The aim was a volume per atom of 13.441 Å³ for GeSnO3 (C2/m), within 0.010 Å³, by varying the biaxial strain in the (001) plane. Calculations used r2SCAN+rVV10 in VASP. Only -1.5, -0.75, 0, +0.75 and +1.5 % are available as settings for the runs.

Starting at 0 %, we obtain 13.494 Å³. It is known that stretching a crystal usually gives it more volume. The result so far was too high, so the next setting was -0.75 %. This gave 13.435 Å³. This lies within the tolerance, which ends the search after two runs.